**Search over strain along [0001] under uniaxial stress for a chosen volume per atom of Si3N4 (P6_3/m)**

Search over strain along [0001] under uniaxial stress for Si3N4 (P6_3/m): the volume per atom should come to 10.475 Å³ within 0.010 Å³. Calculations: PET-OMat-S, UPET. Only the settings -2, -1, 0, +1 and +2 % are open for runs.

The first run, at 0 %, gives 10.616 Å³. The value so far is too high. Since stretching a crystal usually gives it more volume, the next setting is -1 %, which gives 10.549 Å³. Drawing a straight line through the last two results gives about -2.1 %. -2 % is the nearest setting and yields 10.480 Å³. This is within the tolerance, so the search ends.